For Si3Sn (P-4m2), the biaxial strain in the (001) plane is sought at which the minimum direct gap comes to 0.882 eV, with a tolerance of 0.008 eV. Each run uses G0W0@PBE as implemented in VASP 6.6.1. The crystal structures had been relaxed beforehand with PBE. The available runs are restricted to the settings -1.6, -0.8, 0, +0.8 and +1.6 %.

A first calculation at -1.6 % gives 0.959 eV.

Because the initial run was made at the extreme setting and its value was too high, the search could continue in one direction only. At 0 % the value is 0.928 eV.

A straight line through the last two runs reaches the target at about +2.37 %. The nearest available setting is +1.6 %, which gives 0.859 eV.

The last two results, joined by a straight line, reach the target at roughly +1.07 %. At +0.8 %, the nearest available setting, the result is 0.899 eV.

No available setting reproduces the target of 0.882 eV within the tolerance. It lies between the results for the neighbouring settings +0.8 % and +1.6 %, of which +0.8 % is closer, with 0.899 eV. Linear interpolation between the two gives about +1.14 %.

The runs described above are listed below in the order in which they were performed.

| strain (%) | minimum direct gap (eV) |
|---|---|
| -1.6 | 0.959 |
| 0 | 0.928 |
| 1.6 | 0.859 |
| 0.8 | 0.899 |